The question here is at which biaxial strain in the (11-20) plane the volume per atom of GaN (wurtzite) reaches 10.841 Å³, within 0.020 Å³. We answer it with LDA calculations in SIESTA. For this question the available settings are -3.6, -2.4, -1.2 and 0 %. Intermediate values cannot be run.

We start at 0 % and obtain 11.172 Å³. The result so far is too high, and stretching a crystal usually gives it more volume. On that basis the search continues with -2.4 %, which returns 10.835 Å³. With this result inside the tolerance, the search is complete. It took two runs in total.